The question addressed here is at which biaxial strain in the (0001) plane the Fermi velocity of Al2BiP (R-3m) comes to 9.561 ×10⁵ m/s within 0.090 ×10⁵ m/s. Calculations with PBE in FLEUR provide the answer. The calculations start from structures that had already been relaxed with PBEsol. Calculations are available only at the settings -2.4, -1.2, 0, +1.2 and +2.4 %.

The search begins at 0 %, where the result is 9.875 ×10⁵ m/s. This value is too high, and a single run does not show which direction to take, so a second run is made at -2.4 %. It gives 11.035 ×10⁵ m/s. A linear estimate from the last two results places the target near +0.6 %. The closest setting available, +1.2 %, yields 9.566 ×10⁵ m/s. This satisfies the tolerance, which concludes the search.